# Finding the biaxial strain in the (001) plane that gives Zn2Cd2Te2SeS (Amm2) a chosen density

The task is to find the biaxial strain in the (001) plane at which Zn2Cd2Te2SeS (Amm2) has a density of 5.63 g/cm³, within 0.01 g/cm³. Calculations with Stillinger-Weber, run in LAMMPS, provide the answer. The available runs cover -2.4, -1.6, -0.8 and 0 % and nothing in between.

A first run at -0.8 % returns 5.55 g/cm³.

So far the result is too low, and stretching a crystal usually lowers its density. That points the search toward -2.4 %, where the value becomes 5.63 g/cm³.

This result falls inside the tolerance, and the search stops here.